This entry records a search among 10 crystals of three elements for a refractive index of 1.5, within 0.1. I run PBE in Quantum ESPRESSO for one candidate at a time.

Below is the minimum direct gap of each candidate, taken from earlier calculations.

| candidate | minimum direct gap (eV) |
|---|---|
| KZnF3 (cubic perovskite) | 5.24 |
| LuYO3 (P3m1) | 4.38 |
| YAlN2 (C2/m) | 2.04 |
| Al4AsP3 (Cm) | 1.73 |
| Na2TiCl6 (Fm-3m) | 2.04 |
| LiGaO2 (R-3m) | 3.98 |
| Rb2TiCl6 (Fm-3m) | 2.22 |
| Ga2CdSe4 (I-4) | 1.33 |
| Al2GaP3 (Cmc2_1) | 1.78 |
| Li2ZrN2 (P-3m1) | 2.38 |

For crystals of three elements, earlier results suggest that the refractive index is mostly lower when the minimum direct gap is larger. I pick the next candidate with this in mind. The first candidate is Na2TiCl6, and its refractive index comes out as 1.9. The result is too high. Next is Li2ZrN2, whose minimum direct gap is larger at 2.38 eV, and it gives 2.8. The rule of thumb fails for Li2ZrN2: the result moved away from the target. Clearly the minimum direct gap is not all that matters. I keep searching. To bring the value down I go to a larger minimum direct gap: KZnF3 at 5.24 eV gives 1.5. That matches the target of 1.5, so the search ends here after three runs.